Search among 12 crystals that contain strontium for a volume per atom of 21.0 Å³ within 0.4 Å³, calculating one candidate at a time with SevenNet-0 in SevenNet.

Candidates and their known mean atomic mass:

```
candidate   structure  mean atomic mass (u)
Sr3HfSn2O9     P4/mmm                  54.9
Sr2TiPbO6        P4mm                  52.6
SrEuSe2        P4/mmm                  99.4
SrCo2P2        I4/mmm                  53.5
SrSi2          P4_132                  47.9
Sr2RuO4        I4/mmm                  48.6
Sr2HfTaO6        I4/m                  63.1
SrZn2Ge2       I4/mmm                  72.7
BaSrTiNbO6       P4mm                  46.2
BaSr2PbHF7         Pm                  54.5
SrZrRu2O6       Fm-3m                  47.7
SrCaNb2O6      P4/mmm                  41.0
```

In earlier results for crystals that contain strontium, the volume per atom is mostly larger when the mean atomic mass is higher. This is used to pick candidates.

1. The first candidate, Sr2HfTaO6, gives 13.7 Å³.
2. The result is too low, so SrZn2Ge2 follows, its mean atomic mass higher at 72.7 u. Result 21.1 Å³.

That meets the target. The search ends with this crystal after two runs.